This search concerns 12 crystals that contain iron, of which one with a formation energy within 0.0300 eV/atom of -0.7792 eV/atom is to be found. Each candidate is evaluated separately in VASP with PBEsol.

The mean atomic mass is known for all candidates, as shown in the table.

| candidate | structure | mean atomic mass (u) |
|---|---|---|
| FeSi | CsCl type | 41.97 |
| LaTbFe4 | F-43m | 86.87 |
| ZrFeBC | P4mm | 42.47 |
| Fe2Ni2Pt3Ir | Pmmm | 125.82 |
| FeNi2Pt | Pm | 92.08 |
| Y2FeRuSi2 | P-4m2 | 65.15 |
| LiFeS2 | P-3m1 | 31.73 |
| AlFe6Si | R-3m | 48.77 |
| La2FeO4 | I4/mmm | 56.81 |
| Fe3NiO4 | Pmmm | 36.28 |
| Fe2NF | R-3m | 36.17 |
| FeHSe2 | Pnma | 53.70 |

Among crystals that contain iron, a higher mean atomic mass has mostly been found together with a higher formation energy in earlier results, and the search is guided accordingly.

A first calculation for Fe2Ni2Pt3Ir gave a formation energy of -0.1262 eV/atom.

To bring the value down, the search moved to a lower mean atomic mass: FeNi2Pt, with 92.08 u, gave -0.1326 eV/atom.

Since the value was above the target, Y2FeRuSi2 was tried next, with a lower mean atomic mass of 65.15 u. The result was -0.7687 eV/atom.

The value falls within the tolerance, so the search was stopped at this crystal.